This search asks which of 13 crystals that contain niobium reaches a mean nearest-neighbour distance of 2.59 Å, with a tolerance of 0.03 Å. The calculations use r2SCAN in VASP and treat the candidates one by one. To guide the search, we use the mean atomic mass, which is already known for every candidate and is listed in the following table.

```
candidate	mean atomic mass (u)
TiTaNb2C4 (P2/m)	57.83
TaNb4N5 (Amm2)	62.26
Ta3NbMo4 (P4/mmm)	127.44
Nb2RuN3 (P-62m)	54.82
NbN (wurtzite)	53.46
TaNbVN3 (P3m1)	61.14
NbPdSe (P2_13)	92.77
Nb2MoSi6 (C222)	50.03
NbAg3 (Cu3Au type)	104.13
Nb2Pb4O9 (P-3m1)	77.24
TaNb2P3 (Immm)	76.61
TiNbSbO6 (P-1)	39.84
NbSbTe4 (Imma)	120.84
```

We can let earlier results guide the search. Among crystals that contain niobium, those with a higher mean atomic mass have mostly also shown a larger mean nearest-neighbour distance.

Our first choice is Nb2Pb4O9. Its mean nearest-neighbour distance turns out to be 2.12 Å. To bring the value up toward the target, we pick a crystal with a higher mean atomic mass, namely Ta3NbMo4 with 127.44 u. It yields 2.79 Å. A linear estimate from the last two results gives a mean atomic mass of about 112.45 u. The closest remaining candidate is NbAg3, at 104.13 u. The result is 2.93 Å. The rule of thumb did not work for NbAg3, whose result lies further from the target. The mean atomic mass is evidently not the whole story, and we keep searching. Since the result is too high, the next candidate should have a lower mean atomic mass. NbPdSe, at 92.77 u, gives 2.59 Å. This crystal therefore meets the target of 2.59 Å within the tolerance, and the search stops after four runs.